The effective electron mass as a selection criterion for crystals of four elements

Target: an effective electron mass of 0.34 mₑ, within 0.05 mₑ, among 14 crystals of four elements. Method: AM05 in VASP, one candidate per run. The structures used here had been relaxed beforehand with a different method, r2SCAN.

The following values of band gap come from earlier calculations on the candidates.

```
candidate          band gap (eV)
La2YAl3O9 (P-3m1)           3.19
YSc4InN6 (Cm)               0.50
SrAl2SnO6 (I-42m)           0.95
CsKNb2O6 (R3m)              2.79
SrHfAl2O6 (I-42m)           3.23
ZrSi2GeO8 (C2/m)            2.95
Y2CdP2Br2 (R3m)             0.39
AlInBAs3 (Cm)               0.37
TaNbBi2O8 (P2)              2.34
Pb4TeSO10 (Cm)              1.66
Na2TaNbO6 (R3)              2.77
Rb2KAlF6 (Fm-3m)            6.82
Rb2KInF6 (Fm-3m)            5.53
YSc4GaN6 (Cm)               0.36
```

A guide for the search comes from earlier results for crystals of four elements. Within this group, a larger band gap mostly goes with a larger effective electron mass.

1. The first candidate is YSc4InN6, with an effective electron mass of 0.27 mₑ.
2. The result lies below the target, which points to a larger band gap. The next candidate is SrAl2SnO6, with 0.95 eV, and it gives 0.32 mₑ.

With this the search is complete. This crystal meets the target of 0.34 mₑ within the tolerance.